**Searching crystals that contain gold for a given shear modulus**

Task: among 9 crystals that contain gold, find one with a shear modulus of 13.8 GPa, within 0.9 GPa. The shear modulus is calculated one candidate at a time with PBE in CP2K. Earlier calculations give the volume per atom of each candidate:

```
candidate     structure  volume per atom (Å³)
AuPd          CsCl type                  16.7
Al2Au      antifluorite                  18.4
Au2Pb       cubic Laves                  22.3
Ti3Au        Cu3Au type                  16.9
AgAuPd2         Heusler                  16.7
GaAuAsCl     I2_12_12_1                  28.0
YAu           CsCl type                  23.4
ScAuTe2             R3m                  33.3
GaAuTe2             R3m                  32.3
```

Among crystals that contain gold, those with a larger volume per atom mostly have a lower shear modulus, according to earlier results. The choice follows that.

The first candidate is ScAuTe2. Its shear modulus comes out as 4.6 GPa.

The last result is below the target, so the search moves to a smaller volume per atom. GaAuAsCl, with 28.0 Å³, gives 13.6 GPa.

This is the crystal that was looked for.